**RuO2 (rutile): lattice parameter a against pressure**

For RuO2 (rutile), the lattice parameter a is to be brought to 4.4777 Å within 0.0030 Å by choosing the pressure. Runs use GFN1-xTB in tblite 0.8.0. No setting other than 0, 1.5, 3 and 6 GPa can be run.

At 0 GPa, the first calculation gives 4.4932 Å. 3 GPa is tried next because the value so far is too high and pressure usually shortens the lattice parameters. The result is 4.4648 Å. Drawing a straight line through the last two results puts the target near 1.6 GPa. At 1.5 GPa, the nearest available, the value is 4.4783 Å. The result is within the tolerance. The search is complete after three runs.